**Finding the biaxial strain in its plane that gives InSbTe3 (single layer) a target mean nearest-neighbour distance**

Using PET-OMat-S in UPET, I searched for the biaxial strain in its plane that gives InSbTe3 (single layer) a mean nearest-neighbour distance of 3.0050 Å, within 0.0010 Å. My calculations cover -1.5, -0.75, 0, +0.75 and +1.5 % and nothing else.

At 0 %, the first result is 2.9975 Å. The value so far is too low. Since stretching a crystal usually moves its atoms apart, I moved to +0.75 %, which gave 3.0054 Å.

With this, the search is done. The result is within the tolerance, and it took two runs. An interpolation between runs puts exactly 3.0050 Å at about +0.712 %.